**The effective hole mass of crystals that contain oxygen: selection of a crystal with the wanted value**

Sought is the crystal among 9 crystals that contain oxygen with an effective hole mass of 1.8 mₑ, within 0.1 mₑ. The effective hole mass is calculated one candidate at a time with r2SCAN+rVV10 in the unnamed code. Relaxation of the crystal structures had been carried out with r2SCAN in advance. Values of minimum direct gap already calculated for the candidates are collected in the following table.

```
candidate  structure  minimum direct gap (eV)
LaMnPO        P4/nmm                    1.208
LaMnSbO       P4/nmm                    1.039
LaMnAsO       P4/nmm                    1.238
KLaHf2O6        Amm2                    4.266
KScHf2O6        Amm2                    4.195
TiSnO3        P2_1/m                    2.468
TaVMoO8           Cm                    1.858
LaMnBiO       P4/nmm                    0.929
Al2GeO4F2       Pnma                    5.191
```

For crystals that contain oxygen, earlier calculations indicate that the effective hole mass is mostly larger where the minimum direct gap is larger. Candidates are selected with this in mind. For LaMnSbO, the first candidate, the effective hole mass comes out as 0.4 mₑ. The result is too low. KScHf2O6, whose minimum direct gap is larger at 4.195 eV, follows and gives 1.8 mₑ. This matches 1.8 mₑ within the tolerance, so the search is concluded with this crystal.